Search over share of Ge replaced by Si for a target density in Ge3N4 (Fd-3m)

The question was at which share of Ge replaced by Si the density of Ge3N4 (Fd-3m) reaches 6.544 g/cm³, within 0.100 g/cm³. We answered it with PET-MAD-S 1.6 calculations in UPET. Calculations could be set up at 0, 33.3, 66.7, 83.3 and 100 % and at no other settings.

The first run, at 100 %, gave 4.039 g/cm³. After the first run at the end of the range gave too low a value, the only settings left were on one side of it. We ran 83.3 % next. The result was 4.536 g/cm³.

A straight line through the last two runs reached the target at about 16 %. The nearest available setting was 0 %, which gave 6.585 g/cm³. The value was within the tolerance, so we stopped after three runs.